# Finding a target change in volume per atom among point defects in crystals that contain selenium

Which of these 14 point defects in crystals that contain selenium has a change in volume per atom of -15.410 %, to within 0.200 %? We find out by calculating candidates one after another with r2SCAN+rVV10 in VASP 6.6.1. From earlier calculations, the candidates have the following values of distance to the site's neighbours:

<table>
<tr><th>candidate</th><th>crystal structure</th><th>defect</th><th>mean distance to neighbours (Å)</th></tr>
<tr><td>Ga2SeS</td><td>P-6m2</td><td>Cl-doped, cell of 32 atoms</td><td>2.6389</td></tr>
<tr><td>PtSeS</td><td>P3m1</td><td>8.33% N</td><td>2.1869</td></tr>
<tr><td>Ge4TeSeS2</td><td>Pm</td><td>25% Ga</td><td>2.5081</td></tr>
<tr><td>MoSeS</td><td>P3m1</td><td>25% Br</td><td>2.6951</td></tr>
<tr><td>Mo4Te5Se3</td><td>Pm</td><td>I-doped, cell of 24 atoms</td><td>2.7670</td></tr>
<tr><td>Mo4Te4Se3S</td><td>P3m1</td><td>Ta-doped, cell of 48 atoms</td><td>2.7571</td></tr>
<tr><td>NbMoTe2Se2</td><td>P-6m2</td><td>Cl-doped, cell of 24 atoms</td><td>2.4826</td></tr>
<tr><td>W4TeSe7</td><td>P3m1</td><td>P-doped, cell of 36 atoms</td><td>2.4112</td></tr>
<tr><td>SnBiSbSe4</td><td>R3m</td><td>As-doped, cell of 28 atoms</td><td>2.9615</td></tr>
<tr><td>PtSnSe4</td><td>P-3m1</td><td>Ga-doped, cell of 24 atoms</td><td>2.6165</td></tr>
<tr><td>Pt3Se5S</td><td>R3</td><td>20% Bi</td><td>2.7276</td></tr>
<tr><td>W2TeSe2S</td><td>P3m1</td><td>8.33% Br</td><td>2.6746</td></tr>
<tr><td>Mo2TeSe3</td><td>Imm2</td><td>12.5% Bi</td><td>2.7696</td></tr>
<tr><td>InSe</td><td>P6_3/mmc</td><td>25% Co</td><td>2.3070</td></tr>
</table>

Among point defects in crystals that contain selenium, those with a larger distance to the site's neighbours mostly have a larger change in volume per atom as well, judging by earlier results. That shapes which candidate we try. For the first candidate, Cl-doped Ga2SeS, the change in volume per atom is 0.499 %. That is too high, so we move to a crystal with a smaller distance to the site's neighbours: InSe with 25% Co, at 2.3070 Å. It gives -15.497 %. This crystal fits the requirement, which wraps up the search after two runs.